Our question concerns Sr2ScNbO6 (I4/m): what strain along [100] under uniaxial stress brings its minimum direct gap to 3.39 eV, give or take 0.01 eV? To find out, we run r2SCAN calculations in VASP 6.6.1. For this task, the runs have been set up at -1.5, 0, +1.5 and +3 % and at no other settings.

Our first run is at 0 %, and it comes out at 3.53 eV. Because the result is too high and a single run says nothing about the direction, we add a run at +3 %. The result is 3.39 eV. That is close enough to the target of 3.39 eV, and the search stops after two runs.